This search finds the biaxial strain in the (0001) plane for which Bi8Te9 (R-3m) reaches a volume per atom of 36.8 Å³, with a tolerance of 0.1 Å³. Runs use rVV10 in the unnamed code. Calculations can be set up at -2, -1, 0, +1 and +2 % and at no other settings.

The first run, at 0 %, gives 36.2 Å³. Stretching a crystal usually gives it more volume. As the value is too low, +1 % is the next setting to try. It gives 36.5 Å³.

From a straight line through the last two points, the target lies near +2.0 %. At +2 %, the nearest setting, the result is 36.8 Å³. This is close enough to 36.8 Å³. The search is complete.